The task is to tune the biaxial strain in the (001) plane for Zr3HfO8 (Amm2) until its volume per atom is 11.258 Å³, give or take 0.030 Å³. Each run is a SevenNet-0 calculation in SevenNet. Only -3, -2, -1 and 0 % can be used as settings.

Starting at 0 % gives 11.623 Å³. The current result is too high. We know that stretching a crystal usually gives it more volume. So we move to -1 %. The result there is 11.448 Å³. Draw a straight line through the last two points. It hits the target near -2.1 %. The next run is at -2 % and gives 11.275 Å³. This is within the tolerance. The search ends after three runs.